It is to be found which of 11 crystals that contain oxygen reaches a density of 6.930 g/cm³ to within 0.200 g/cm³. For this, PBE calculations in VASP 6.6.1 are run on one candidate at a time. The table below lists the known mean atomic mass of each candidate.

| candidate | mean atomic mass (u) |
|---|---|
| ZnSnO2 (I4mm) | 54.02 |
| Si2GePbN4O2 (P1) | 42.40 |
| Li8VO6 (R-3) | 13.50 |
| V2CrO6 (I-42m) | 27.76 |
| LaYV2O6 (P4/mmm) | 42.57 |
| MgHfZn3O6 (R3m) | 44.99 |
| Ba2PbO4 (I4/mmm) | 77.98 |
| WMoO6 (Pmma) | 46.97 |
| CsAg3O2 (P-3m1) | 81.42 |
| ZrNbSi2O8 (P1) | 30.69 |
| La2ZnSnO6 (R-3) | 55.79 |

Earlier results for crystals that contain oxygen show that those with a higher mean atomic mass mostly have a higher density. This trend is used to guide the choice of candidates.

A first calculation was made for Si2GePbN4O2, giving 4.896 g/cm³. To bring the result up, a candidate with a higher mean atomic mass is needed. The next calculation is for Ba2PbO4, with a mean atomic mass of 77.98 u, and gives 7.001 g/cm³. The result matches the target, 6.930 g/cm³, and this crystal is accepted. The search is completed after two runs.